## Finding the biaxial strain in the (110) plane that gives Be2Ge (antifluorite) a chosen volume per atom

For Be2Ge (antifluorite) I look for the biaxial strain in the (110) plane at which the volume per atom comes to 12.63 Å³, within 0.02 Å³, using PBEsol calculations in the unnamed plane-wave code. Runs are possible at 0, +0.75, +1.5 and +2.25 %, and at no other settings.

To start, I take +0.75 % and get 12.77 Å³.

I have a value that is too high. Because stretching a crystal usually gives it more volume, the next setting to try is 0 %, and it yields 12.63 Å³.

The result lies within the tolerance of the target, so I am done after two runs.